Using the unnamed code and PBEsol, we search for the share of Zn replaced by Mg at which ZnCdTe2 (P3m1) reaches a mean nearest-neighbour distance of 2.80 Å within 0.01 Å. Calculations are available only at the following settings: 0, 33.3, 66.7 and 100 %.

We begin at 66.7 % and obtain 2.73 Å. One run cannot show whether to increase or decrease the setting, and the value is too low. At 100 % we obtain 2.79 Å. Here the result meets the target within the tolerance, and the search is complete after two runs.